## Exercise: searching crystals that contain cadmium for a wanted effective electron mass

Which crystal has an effective electron mass of 0.195 mₑ, within 0.010 mₑ? There are 8 crystals that contain cadmium to choose from. We calculate the effective electron mass for one at a time, with PBEsol in VASP.

Each candidate's band gap is known from earlier calculations and is shown in the table.

```
candidate           band gap (eV)
CdSi2SnO7 (C2)               2.74
Cd4TeSe3 (Cm)                0.31
CdPb3Te2Se2 (R3m)            0.48
Cd2HgF6 (C2/c)               1.88
Cd2Bi2S4IBr (Cm)             1.67
Ga2CdSiAs4 (I-42m)           0.34
Zn5CdTe5Se (P3m1)            0.41
MgCd2SeS2 (Imm2)             1.48
```

Earlier results for crystals that contain cadmium show that those with a larger band gap mostly have a larger effective electron mass. We use this to choose the next candidate.

First we calculate Cd4TeSe3. This gives 0.046 mₑ.

The value is below the target. The next candidate should have a larger band gap. We take MgCd2SeS2, whose band gap is 1.48 eV. The result is 0.151 mₑ.

A straight line through the last two results puts the target at a band gap of about 1.97 eV. Of the crystals left, Cd2HgF6 comes nearest, with 1.88 eV. It gives 0.348 mₑ.

The last two results define a straight line. On it, the target falls at a band gap of about 1.57 eV. Cd2Bi2S4IBr comes closest, with 1.67 eV, and gives 0.297 mₑ.

After four runs, the search ends without a match for 0.195 mₑ. The band gap we need lies between 1.48 eV and 1.67 eV. This follows from the results and the rule that guided the search. No untried candidate lies in that window. The closest value we found was 0.151 mₑ, for MgCd2SeS2.